# A search over crystals of three elements for a given mean nearest-neighbour distance

Which of the 13 crystals of three elements reaches a mean nearest-neighbour distance of 1.8831 Å, within 0.0400 Å? The candidates are calculated in turn with HSE12s+SOC, using the unnamed plane-wave code. The mean atomic mass is already known for each candidate and is listed below.

| candidate | mean atomic mass (u) |
|---|---|
| NbInO4 (P2/c) | 45.3 |
| MgNb2O6 (C2/m) | 34.0 |
| In4AuPd (P4/mmm) | 127.1 |
| NbTlO4 (P2/c) | 60.2 |
| In4NiPd (P4/mmm) | 104.1 |
| MgAs2O6 (C2/m) | 30.0 |
| MgTa2O6 (C2/m) | 53.6 |
| Ta2AlRu3 (P4/mmm) | 115.3 |
| Ti2AlRu3 (P4/mmm) | 71.0 |
| AlRu3Mo2 (P4/mmm) | 87.0 |
| Nb4Se3S (P-6m2) | 80.1 |
| AlRu3W2 (P4/mmm) | 116.3 |
| MgV2O6 (C2/m) | 24.7 |

Earlier results for crystals of three elements show that those with a higher mean atomic mass mostly have a larger mean nearest-neighbour distance. This guides the choice of the next candidate.

Starting with NbTlO4, the mean nearest-neighbour distance is found to be 1.9456 Å.

Too high. We move to a lower mean atomic mass and take NbInO4, whose mean atomic mass is 45.3 u. The result is 1.9381 Å.

Since the value lies above the target, MgNb2O6 follows, with its lower mean atomic mass of 34.0 u. It yields 1.8555 Å.

This agrees with the target of 1.8831 Å within the tolerance, which identifies the crystal sought after three runs.